At which strain along [1-100] under uniaxial stress does the volume per atom of NaAlO2 (R-3m) reach 9.69 Å³, within 0.01 Å³? We answer this with PBE calculations in the unnamed plane-wave code. Only -1, -0.5, 0, +0.5 and +1 % can be chosen as settings for a run.

The starting run at 0 % comes out at 9.75 Å³.

At this point the value is too high. Recall that stretching a crystal usually gives it more volume. Following this, we move to -1 %, which gives 9.69 Å³. With this, we are within the tolerance of the target, and no further runs are needed.